## Screening of crystals that contain lead by maximum zone-centre phonon frequency without LO shift

The task is to find a crystal with a maximum zone-centre phonon frequency without LO shift of 824.58 cm⁻¹, within 30.00 cm⁻¹, among 11 crystals that contain lead. Calculations run one by one with PBEsol in GPAW. Known mean atomic mass of each candidate:

| candidate | structure | mean atomic mass (u) |
|---|---|---|
| Ca2ZrPbO6 | Fm-3m | 47.46 |
| MoPb2 | P6_222 | 170.12 |
| MgPb2SeS2 | I4/mmm | 96.97 |
| HgPbTe2 | P4/mmm | 165.75 |
| SnPbTeS | R3m | 121.39 |
| TiSnPb2O6 | Fm-3m | 67.70 |
| LiPb | CsCl type | 107.07 |
| Rb2SnPbI6 | P4/mmm | 125.82 |
| SnPb | Pmma | 162.95 |
| BaPbBr6 | R-3m | 102.99 |
| MgPb | Pmma | 115.75 |

Known trend for crystals that contain lead: as mean atomic mass rises, maximum zone-centre phonon frequency without LO shift mostly falls. The choice of candidates follows this. Rb2SnPbI6 is calculated first. It gives 122.09 cm⁻¹. The value is too low, so the search moves to a lower mean atomic mass. Ca2ZrPbO6 has 47.46 u, and its result is 830.02 cm⁻¹. This is the crystal the search was for. The search ends.